The task is to find the pressure at which LiNiSO (R3m) has a volume per atom of 10.2 Å³, to within 0.1 Å³. The calculations use PBEsol in VASP. The choice of settings is limited to 0, 4, 8 and 16 GPa.

The first run, at 0 GPa, gives 11.0 Å³. So far the result is too high. We know that pressure lowers the volume per atom. This points to 4 GPa as the next setting, which gives 10.5 Å³.

A straight line through the last two runs reaches the target at about 6.4 GPa. The nearest available setting is 8 GPa, which gives 10.1 Å³. This meets the target of 10.2 Å³ within the tolerance, and the search stops.